**A search of crystals that contain germanium for a prescribed mean nearest-neighbour distance**

The target is a mean nearest-neighbour distance of 2.3743 Å, with a tolerance of 0.0200 Å, and the candidates are 11 crystals that contain germanium. Their mean nearest-neighbour distance is calculated individually with PET-OMat-S in UPET. The mean atomic mass of each candidate is already known and is listed in the following table.

| candidate | mean atomic mass (u) |
|---|---|
| Si7Ge (C2/m) | 34 |
| AuPtGe2Sn6 (P1) | 125 |
| GeS (rock salt) | 52 |
| Si3Ge (Pmn2_1) | 39 |
| Si5Ge2C (Pmm2) | 37 |
| Hf3TiSi2Ge2 (Fmmm) | 98 |
| NiPd3Si3Ge (Pm) | 67 |
| Ru3Mo3SiGe2 (P-6) | 85 |
| Si3Ge2SnN8 (C2) | 33 |
| CdCuGe2P4 (I-4) | 56 |
| Ge2SnPb (R3m) | 118 |

In earlier results for crystals that contain germanium, the mean atomic mass and the mean nearest-neighbour distance mostly rise together, a higher mean atomic mass corresponding to a larger mean nearest-neighbour distance. This trend directs the search. For GeS, the first candidate, the calculation gives 2.7188 Å. Since the value is too high, the search moves to a lower mean atomic mass and takes Si7Ge (34 u), which yields 2.3700 Å. This is the crystal that was looked for, and the search stops here.